# Biaxial strain in the (10-10) plane needed for a target band gap in Cd2SeS (P3m1)

Goal: find the biaxial strain in the (10-10) plane at which Cd2SeS (P3m1) has a band gap of 0.549 eV, within 0.010 eV. We use PBE calculations in Quantum ESPRESSO 7.5. The data set covers 0, +0.8, +1.6 and +2.4 % and no other settings.

We start at 0 %. This gives 0.618 eV. The first run used a setting at one end of the range. Its result was too high. Only settings on one side are left. The next run uses +1.6 % and gives 0.486 eV. A linear estimate places the target at about +0.84 %. So the next run is at +0.8 %, which gives 0.552 eV. The result is within the tolerance, so no further run is needed.

Each run described above appears in the table below, in order.

```
strain (%)  band gap (eV)
0                   0.618
1.6                 0.486
0.8                 0.552
```